Search over biaxial strain in the (001) plane for a prescribed strain normal to the plane of Si5GeC4 (I-4)

This section describes a search for the biaxial strain in the (001) plane that brings the strain normal to the plane of Si5GeC4 (I-4) to 0.6 %, within 0.1 %. All runs use rev-vdW-DF2 in CP2K. Calculations are available only at the following settings: -1, -0.5, +0.5 and +1 %.

An initial calculation at +1 % yields -0.6 %. The present value is too low. As a crystal that is stretched in a plane usually gets thinner across it, the appropriate next setting is +0.5 %. The calculation at this setting gives -0.3 %. From the last two points, a linear estimate puts the target at roughly -1.00 %. Using -1 %, the nearest available setting, the calculation gives 0.6 %. This value agrees with the target of 0.6 % within the tolerance, so no further run is required.